The target is a change in volume per atom of 2.489 %, within 0.200 %, among 16 point defects in crystals that contain antimony. Each candidate is calculated separately with SevenNet-0 in SevenNet 0.13.0.

The table lists the distance to the site's neighbours of each candidate from earlier calculations.

| candidate | crystal structure | defect | mean distance to neighbours (Å) |
|---|---|---|---|
| NiSbS | P2_13 | 12.5% Pb | 2.74 |
| In2SbAs | R3m | Zn-doped, cell of 28 atoms | 2.61 |
| GaInSbP | P3m1 | Pb-doped, cell of 36 atoms | 2.88 |
| LaFe4Sb12 | Im-3 | 25% Ru | 2.66 |
| Al2SbAs | R3m | Ga-doped, cell of 28 atoms | 2.59 |
| GaSb | zinc blende | 6.25% Ag | 2.76 |
| Ga3SbAsP | P3m1 | Te-doped, cell of 24 atoms | 2.71 |
| AlGaSbAs | R3m | O-doped, cell of 28 atoms | 2.18 |
| In3Sb2As | Imm2 | Si-doped, +2.25% biaxial strain in the (001) plane, cell of 30 atoms | 2.64 |
| Ga4SbAsP2 | R3m | Si-doped, cell of 32 atoms | 2.42 |
| Ga6SbAs2P3 | P3m1 | 16.7% Fe | 2.32 |
| Al4SbP3 | Cm | Si-doped, cell of 32 atoms | 2.43 |
| In3SbAsN | P3m1 | Si-doped, cell of 24 atoms | 2.56 |
| Li3Sb | P6_3/mmc | Pb-doped, cell of 24 atoms | 3.08 |
| Al2Ga2Sb3As | R3m | Si-doped, cell of 32 atoms | 2.64 |
| AlInSbP | Pmm2 | Zn-doped, cell of 32 atoms | 2.56 |

Among point defects in crystals that contain antimony, a larger distance to the site's neighbours mostly goes with a larger change in volume per atom, according to earlier results. The search uses this.

The search starts with Si-doped Ga4SbAsP2: −1.855 %. That is too low, so a crystal with a larger distance to the site's neighbours comes next: Pb-doped GaInSbP, with 2.88 Å. It gives 0.653 %. The value is too low, so Pb-doped Li3Sb is tried next for its larger distance to the site's neighbours of 3.08 Å. It gives 2.571 %. Being close enough to 2.489 %, this crystal ends the search.